Searching among crystals that contain carbon for a prescribed bulk modulus

Which of 9 crystals that contain carbon has a bulk modulus of 114 GPa, within 4 GPa? We calculate the bulk modulus one candidate at a time with PET-OMAD-S in UPET. Below, each candidate is given with its volume per atom from prior calculations.

| candidate | structure | volume per atom (Å³) |
|---|---|---|
| NbSiC2 | P-4m2 | 12.169 |
| TiNbAlC | P-6m2 | 13.919 |
| ScTiCN | R3m | 10.550 |
| ZrTaCN | P4/mmm | 11.363 |
| Ti3GaC2 | P6_3/mmc | 12.221 |
| Si5Ge3C2 | I-4m2 | 16.080 |
| YRh3C | Pm-3m | 13.975 |
| HfTi3CN3 | Pm-3m | 10.036 |
| Ti3SiC2 | P6_3/mmc | 11.745 |

Guided by earlier results for crystals that contain carbon, in which the bulk modulus is mostly lower where the volume per atom is larger, the search proceeds accordingly. The search begins with TiNbAlC. Its calculated bulk modulus is 146 GPa. Too high: the next candidate needs a larger volume per atom. Si5Ge3C2, at 16.080 Å³, yields 112 GPa. This crystal meets the target of 114 GPa within the tolerance, so the search stops here.